### HfTi3O8 (Pmmm): the density as a function of the strain along [010] under uniaxial stress

At which strain along [010] under uniaxial stress does the density of HfTi3O8 (Pmmm) reach 5.717 g/cm³, within 0.005 g/cm³? Calculations with r2SCAN in VASP are used to find out. Only the settings -0.8, 0, +0.8 and +1.6 % can be computed.

Run one is made at 0 % and gives 5.683 g/cm³. It is established that stretching a crystal usually lowers its density. With the value so far too low, the search continues at -0.8 %. The result is 5.714 g/cm³. With the target at 5.717 g/cm³, the result falls within the tolerance. The search therefore stops.